This search concerned the biaxial strain in the (001) plane needed for GeSb (rock salt) to reach a volume per atom of 25.57 Å³, within 0.07 Å³. The volume per atom was calculated with PBE, using VASP. The calculations were restricted to the settings 0, +1, +2 and +3 %, and no other values were accessible.

At 0 %, the first run gave 24.64 Å³. Because stretching a crystal usually gives it more volume, and the value obtained so far was too low, the appropriate next setting was +1 %. It gave 25.09 Å³.

Drawing a straight line through the last two results placed the target near +2.1 %. The closest setting available was +2 %, and it gave 25.53 Å³. The search was therefore finished, having reached 25.57 Å³ within the tolerance.

The runs were recorded as follows, listed in the order of execution.

```
strain (%)  volume per atom (Å³)
0                          24.64
1                          25.09
2                          25.53
```